### Finding the biaxial strain in the (0001) plane that gives a target minimum direct gap for Zn2GeSnO6 (R3)

The aim is the biaxial strain in the (0001) plane at which Zn2GeSnO6 (R3) has a minimum direct gap of 1.444 eV (tolerance 0.009 eV). Runs were done with vdW-DF-cx in SIESTA 5.4.2. The input structures are PBEsol-relaxed. There are no runs outside -1.6, -0.8, 0, +0.8 and +1.6 %, so intermediate settings cannot be checked.

First run, at +0.8 %: 1.374 eV. The value is below target. To find the direction, a second run at -0.8 % gives 1.471 eV. Fitting a line through the last two results puts the target near -0.35 %. I ran the nearest setting, 0 %: 1.428 eV. The target of 1.444 eV falls between the results for -0.8 % and 0 %, which are adjacent settings, and both miss it by more than the tolerance. Best available: 0 %, giving 1.428 eV. A straight line between the two reaches the target near -0.30 %.